Setting the in-plane stress of Ge (P6_3/mmc) by variation of biaxial strain in the (0001) plane

For Ge (P6_3/mmc), the biaxial strain in the (0001) plane is sought at which the in-plane stress equals 3.3 GPa to within 0.4 GPa. The in-plane stress is calculated with PBE using GPAW. The accessible settings are limited to -2.4, -1.2, +1.2 and +2.4 %, and the answer is therefore confined to these values.

The first run, at +1.2 %, gave 1.6 GPa. It is known that more stretching needs more tensile stress. As the present value is too low, the search moved to +2.4 %, which gave 3.1 GPa. This result falls within the accepted tolerance around the target of 3.3 GPa. No further setting was tested.